At which share of W replaced by Mo does the electron affinity of WS2 (single layer) hit 3.989 eV, within 0.020 eV? We find out by running HSEsol calculations in VASP 6.6.1. Structural relaxation was done separately and earlier, with PBE. Keep in mind that the calculations can only be done at 0, 25, 50, 75 and 100 %.

Starting point: 75 %, which gives 4.165 eV. Too high so far. One run is not enough to know which way to go, so a second one at 25 % follows, giving 3.978 eV. That is inside the tolerance, so the search stops here after two runs.